Finding the biaxial strain in the (001) plane that gives BaZrO3 (cubic perovskite) a chosen mean nearest-neighbour distance

Using MACE with MACE-MPA-0, we search for the biaxial strain in the (001) plane at which BaZrO3 (cubic perovskite) reaches a mean nearest-neighbour distance of 2.3117 Å, within 0.0010 Å. Calculations are available only at the following settings: 0, +1.5, +3 and +4.5 %.

Our starting point is 0 %, which gives 2.3045 Å. The value so far is too low. Since stretching a crystal usually moves its atoms apart, the next setting should lie on the side this indicates, so we try +3 %. It gives 2.3213 Å. Taking the last two runs and joining them with a straight line, we expect the target at roughly +1.3 %. The closest available setting, +1.5 %, gives 2.3124 Å. The result lies within the tolerance, so no further runs are needed.